Exercise: screening films that contain magnesium by surface energy

The task is to find, among 10 films that contain magnesium, one whose surface energy is 0.79 J/m² to within 0.04 J/m². Each candidate is calculated in turn with SevenNet-0 in SevenNet.

From earlier calculations we already know the mean nearest-neighbour distance of every candidate. These values are collected in the following table.

```
candidate,crystal structure,film,mean nearest-neighbour distance (Å)
Mg2Cd(001),Cmcm,5.0 Å,3.0482
Mg2CuAgAs2(001),P-4m2,6.6 Å,2.8177
Mg2SnO4(100),Pbam,13.0 Å,2.0250
Mg3Zn2CdO6(10-10),P31m,5.0 Å,1.9375
MgF2(001),rutile,7.7 Å,1.9332
MgZn2(10-10),P6_3/mmc,8.9 Å,2.7111
MgZn3O4(010),Cm,6.5 Å,1.9278
CaMg2Sb2(10-11),P-3m1,10.6 Å,2.8981
Mg2ZnO3(010),Immm,8.5 Å,2.1124
Mg2SiSnN4(100),I-4,4.7 Å,1.8962
```

Since earlier results for films that contain magnesium show the surface energy mostly falling as the mean nearest-neighbour distance rises, we choose candidates with this in mind.

We start with CaMg2Sb2(10-11). The calculation gives 0.54 J/m².

The result is below the target. The next candidate should have a smaller mean nearest-neighbour distance, so we take MgZn2(10-10) (2.7111 Å) and obtain 0.66 J/m².

We are below the target, so we move to Mg2ZnO3(010), with a smaller mean nearest-neighbour distance of 2.1124 Å. Its result is 0.79 J/m².

This is the crystal we were looking for, so the search ends after three runs.